## Screening crystals that contain boron for a target band gap

The question here is which of 10 crystals that contain boron has a band gap of 3.05 eV, within 0.10 eV, where the band gap is calculated with rev-vdW-DF2 in Quantum ESPRESSO one candidate at a time.

The table below collects the formation energy for every candidate, taken from earlier calculations.

```
candidate          formation energy (eV/atom)
BSbN2 (Amm2)                           −0.273
ScGa2BN4 (P-6m2)                        0.025
GaB5P3N3 (P-6m2)                        0.140
AlGaBN3 (Cmcm)                         −0.684
AlB2N3 (Amm2)                          −1.022
InB4As5 (R3m)                           0.095
AlBN2 (Pmma)                           −0.898
GaB2N3 (Amm2)                          −0.887
InB2N3 (Amm2)                          −0.396
Al4B2Sb3N3 (P3m1)                      −0.248
```

The choice is guided by a pattern seen in earlier results for crystals that contain boron: a higher formation energy mostly comes with a smaller band gap.

The first candidate is BSbN2, and its band gap comes out as 1.00 eV. Below target. The next choice is AlBN2, with a lower formation energy of −0.898 eV/atom. Its result is 2.36 eV. Because the result is too low, we choose AlB2N3 next, whose formation energy of −1.022 eV/atom is lower. Its value is 3.01 eV. That matches the target of 3.05 eV closely enough, and this crystal is the one the search was after.